Among 8 films that contain arsenic, one is sought whose electron affinity equals 3.73 eV, to within 0.02 eV. Candidates are calculated one after another with PBEsol, using Quantum ESPRESSO 7.5. For each candidate the band gap is known from prior calculations, as set out below.

```
candidate         crystal structure    film  band gap (eV)
In5As2P3(100)                 I-4m2   8.4 Å            1.0
Ga2In2SbAs3(010)                 Cm   8.4 Å            0.9
Zr4As4C(100)                 I4/mmm   4.6 Å            0.6
Al5SbAs2P2(010)                Imm2   4.0 Å            1.2
LiAsSe2(110)                   C2/m  10.9 Å            0.5
AlInAs2(100)                 Pmn2_1   4.2 Å            1.6
AlTlAsP(11-20)                 P3m1   4.1 Å            1.7
GaBSbAs(11-20)                  R3m   7.7 Å            0.5
```

For films that contain arsenic, the electron affinity has been found in most cases to decrease as the band gap increases, which informs the selection of the next candidate.

The initial candidate, Ga2In2SbAs3(010), gives a value of 3.94 eV.

This result is too high, so a crystal with a larger band gap is taken next: Al5SbAs2P2(010), whose band gap is 1.2 eV. It gives 3.72 eV.

The result matches the target of 3.73 eV, so this crystal is the one sought, found after two runs.